From 8 crystals that contain selenium, a crystal with a mean nearest-neighbour distance of 2.3855 Å, within 0.0080 Å, is to be found. Candidates are calculated singly with LDA in GPAW 26.7.0.

For each candidate, the known mean atomic mass is given in the following table.

\begin{tabular}{lrr}
\hline
candidate & structure & mean atomic mass (u) \\
\hline
Hg2SeS & R3m & 128.05 \\
Ni2TeSe & P4mm & 80.99 \\
W4Te3Se5 & P3m1 & 126.08 \\
ZnSe & P4\_2/mnm & 72.18 \\
MgZn2SeS2 & P3m1 & 49.69 \\
Zn8Cd2Te3Se4S3 & Pm & 77.14 \\
Sc2GeTe2Se2 & I-4m2 & 82.24 \\
Bi4TeSeO4 & Cmmm & 110.65 \\
\hline
\end{tabular}

Earlier results for crystals that contain selenium show that those with a higher mean atomic mass mostly have a larger mean nearest-neighbour distance. This is used to guide the choice of candidates.

1. W4Te3Se5 is calculated first, giving 2.5586 Å.
2. Too high. A lower mean atomic mass is chosen next, that of Sc2GeTe2Se2 (82.24 u), which yields 2.7258 Å.
3. The result for Sc2GeTe2Se2 moved away from the target, against the rule of thumb, so the mean atomic mass is not all that counts. The search is continued. Since the value is too high, MgZn2SeS2 is calculated next for its lower mean atomic mass of 49.69 u. The result is 2.3242 Å.
4. Too low. A higher mean atomic mass is chosen next, that of ZnSe (72.18 u), which yields 2.3849 Å.

With four runs made in total, this crystal is identified as the one sought.